**The band gap of Si2GeO6 (C2) as a function of strain along [100] under uniaxial stress**

Calculations with LDA in GPAW 26.7.0 are used to answer one question: at which strain along [100] under uniaxial stress does Si2GeO6 (C2) reach a band gap of 4.365 eV, within 0.005 eV? A different method, PBE, was used to relax the structures first. Runs can only be made at -2.4, -1.2, 0, +1.2 and +2.4 %.

At 0 %, the starting point, the value comes out as 4.425 eV. Too high. Since one run gives no direction, the next run is at +2.4 %, and it yields 4.363 eV. This meets the target of 4.365 eV within the tolerance. The search took two runs. Between the runs, an interpolation places exactly 4.365 eV at about +2.32 %.